**Tuning the band gap of CdHg5Te6 (C2) by biaxial strain in the (001) plane**

Problem: find the biaxial strain in the (001) plane at which the band gap of CdHg5Te6 (C2) reaches 1.15 eV within 0.01 eV. The band gap is calculated with HSE06@PBE in GPAW. Before the calculations reported here, each structure was relaxed using PBE. Calculations are available only at the following settings: 0, +1, +2 and +3 %.

The first run, at +2 %, gives 1.10 eV. This is too low. A single run does not show the direction of change, so a second run is made at +1 %, giving 1.06 eV. Assuming a straight line through the last two results, the target lies near +3.2 %. The run is made at the closest available setting, +3 %, and gives 1.15 eV. The tolerance is met, and no further runs are needed. The search took three runs.